### Which share of Hf replaced by Zr gives HfPbO3 (P4mm) the wanted volume per atom

The aim is to find the share of Hf replaced by Zr at which HfPbO3 (P4mm) has a volume per atom of 14.21 Å³, to within 0.02 Å³. Calculations use PBEsol in VASP 6.6.1. Only the settings 0, 25, 50, 75 and 100 % can be computed, and the search is restricted to them.

Starting from 75 %, the calculation returns 14.32 Å³. Too high, but a single run does not tell us the direction. At 50 % the result is 14.21 Å³. The result is close enough to 14.21 Å³, and no further runs are needed.